Target: a density of 6.7 g/cm³, within 0.3 g/cm³, for one of 14 crystals that contain manganese. Calculations are done one at a time with PBE in Quantum ESPRESSO.

The mean atomic mass, already known, is listed for each candidate:

| candidate | mean atomic mass (u) |
|---|---|
| MnZnCd2S4 (Cm) | 59 |
| Li2V3MnO8 (P6_3mc) | 25 |
| Mn2FeSnC (P4/mmm) | 59 |
| V3Mn (Cmmm) | 52 |
| MnCoNi3Pt3 (P4mm) | 109 |
| MnNi4Cu3 (I4/mmm) | 60 |
| MnFeCoPt (P4mm) | 91 |
| MnGe2 (I4/mcm) | 67 |
| NaLiMn2Se4 (Pm) | 57 |
| Mn3IrN (Pm-3m) | 74 |
| YMnSe3 (P6_3/mmc) | 76 |
| MnPtO4 (Cmmm) | 52 |
| VMnO4 (Cmmm) | 28 |
| MnAlInNi (P4/mmm) | 64 |

Earlier results for crystals that contain manganese show that those with a higher mean atomic mass mostly have a higher density. This guides the choice.

1. Run 1 is Mn3IrN. Result: 10.4 g/cm³.
2. The result is above target. Next comes V3Mn, whose mean atomic mass is lower at 52 u, and it gives 6.8 g/cm³.

That matches. Search done after two runs.